At which thickness of a film with (100) faces does the surface energy of IrO2 (rutile) come to 1.925 J/m², within 0.007 J/m²? We answer this with PBE calculations in GPAW. Calculations are available only at 4.5, 6.8, 9.1 and 11.4 Å.

The calculation at 11.4 Å, the starting point, gives 1.950 J/m².

The first run sat at the edge of the available settings and exceeded the target. The search therefore moved inward to 6.8 Å, where the result was 1.921 J/m².

With this, the search for 1.925 J/m² is complete after two runs.